My goal was a minimum direct gap of 0.621 eV for CdTe (zinc blende), within 0.004 eV, by adjusting the strain along [001] under uniaxial stress. I did the calculations in GPAW 26.7.0 at the PBEsol level. Any run I do has to be at one of 0, +1.2, +2.4 and +3.6 %, as no other settings are possible.

Starting at 0 %, I got a value of 0.674 eV.

The value from my first run was too high, and that run had used the last setting available in that direction. That left one side only, so I tried +2.4 % and got 0.618 eV.

This is close enough to 0.621 eV, and the search ended with that run.

Interpolating between the runs, exactly 0.621 eV would be reached at about +2.27 %.